We want to find, among 11 crystals that contain potassium, one whose band gap is 5.95 eV to within 0.10 eV. Each candidate is calculated in turn with PBE0@PBE in GPAW 26.7.0. These calculations start from structures previously relaxed with PBEsol.

The following table gives the known mean atomic mass for every candidate.

| candidate | structure | mean atomic mass (u) |
|---|---|---|
| KBaH3 | cubic perovskite | 35.9 |
| K3NbO8 | I-42m | 28.2 |
| KNa3H4 | Pm-3m | 14.0 |
| CsKSI3Br3 | R3m | 91.6 |
| K3TaNb2O9 | Cm | 41.9 |
| KLiBr2 | P4/mmm | 51.5 |
| KLi3Br4 | Pm-3m | 47.4 |
| K2MgH4 | I4/mmm | 15.2 |
| KNaAl2Te4 | I422 | 78.3 |
| K2Te | antifluorite | 68.6 |
| K2ReCl6 | Fm-3m | 53.0 |

Earlier results help here. Among crystals that contain potassium, those whose mean atomic mass is higher mostly have a band gap that is smaller, and this guides the choice.

1. The first candidate is KLi3Br4, and its band gap comes out as 6.13 eV.
2. This is too high, so we turn to a crystal with a higher mean atomic mass: KLiBr2, with 51.5 u. It gives 5.91 eV.

It matches the target of 5.95 eV, and the search stops with this crystal.